The aim is to find, among 11 crystals with the rock-salt structure, one with a shear modulus of 172 GPa (tolerance 6 GPa). Candidates are calculated one by one using SCAN in VASP.

Earlier calculations give the following values of volume per atom for the candidates:

```
candidate  volume per atom (Å³)
HfN                        11.4
CdSe                       22.9
CsF                        26.9
TaC                        11.0
PbSe                       29.1
ZrN                        12.0
NaI                        33.1
InSe                       25.1
PbTe                       34.3
CsI                        58.3
KI                         44.0
```

Among crystals with the rock-salt structure, a larger volume per atom has mostly gone with a lower shear modulus in earlier results. The search used this as a guide. A first calculation for NaI returns 10 GPa. Too low. Moving to a smaller volume per atom, the search takes TaC, at 11.0 Å³, which returns 231 GPa. Draw a straight line through the last two results. It reaches the target near a volume per atom of 16.9 Å³. The closest remaining candidate is ZrN (12.0 Å³), and it gives 156 GPa. The value is below the target, so HfN is chosen for its smaller volume per atom of 11.4 Å³. Its result is 168 GPa. As this is close enough to the target of 172 GPa, no further crystals were examined.